Screening crystals of two elements by shear modulus

Question: which of 12 crystals of two elements has a shear modulus of 79.5 GPa, within 3.0 GPa? We calculate the shear modulus one candidate at a time, using PET-OMat-S in UPET. Earlier calculations give the mean nearest-neighbour distance of each candidate. The table below lists them.

```
candidate    structure  mean nearest-neighbour distance (Å)
Si7Sn            P-4m2                                2.407
AlMo3             Immm                                2.665
IrPb         NiAs type                                2.810
SiGe              Imm2                                2.394
NaBr         rock salt                                3.018
Ga2Pb      cubic Laves                                3.108
GaPb3            Fm-3m                                3.374
YNi3        Cu3Au type                                2.719
TaC          rock salt                                2.239
Si3C              Cmcm                                1.939
Fe4N             Pm-3m                                2.048
Co7Cu3            Amm2                                2.473
```

Among crystals of two elements, a larger mean nearest-neighbour distance mostly goes with a lower shear modulus. This comes from earlier results. It helps us pick the next candidate.

1. Candidate 1 is NaBr. It gives 11.6 GPa.
2. Below target. The next choice is Si7Sn, with a smaller mean nearest-neighbour distance of 2.407 Å. Its result is 49.4 GPa.
3. Since the value is too low, we look for a smaller mean nearest-neighbour distance. Fe4N has 2.048 Å. It gives 34.1 GPa.
4. The result for Fe4N moved away from the target, against the rule of thumb. So the mean nearest-neighbour distance is not all that matters. Since the value is too low, we look for a smaller mean nearest-neighbour distance. Si3C has 1.939 Å. It gives 78.5 GPa.

This crystal matches the target within the tolerance. The search is done.